Using MACE with MACE-MPA-0, we calculate the maximum zone-centre phonon frequency without LO shift of 10 crystals of space group P4/mmm one at a time, until one reaches 455.6 cm⁻¹ within 20.0 cm⁻¹. For each candidate, the bulk modulus from earlier calculations is as follows.

```
candidate	bulk modulus (GPa)
Ge3SnTeSe3	54.85
Ge3PbTeSe3	50.76
YPbPS	67.89
Ba2SrHf3O9	160.87
Ba2NbGaO6	135.69
TiVB2	237.79
GdTiSO2	132.16
MnFe2Co2Ni	176.84
MgZr2As3Cl	66.23
Ta3Co2Cu	181.34
```

Guiding the search is a trend seen earlier in crystals of space group P4/mmm, whose members with a higher bulk modulus mostly show a higher maximum zone-centre phonon frequency without LO shift.

1. Starting from YPbPS, the calculated maximum zone-centre phonon frequency without LO shift is 204.7 cm⁻¹.
2. Too low. Moving to a higher bulk modulus, we try Ba2NbGaO6 (135.69 GPa) and get 652.2 cm⁻¹.
3. The value lies above the target. Next is GdTiSO2, whose bulk modulus of 132.16 GPa is lower, and it gives 448.9 cm⁻¹.

With this result, the crystal that was looked for is found after three runs.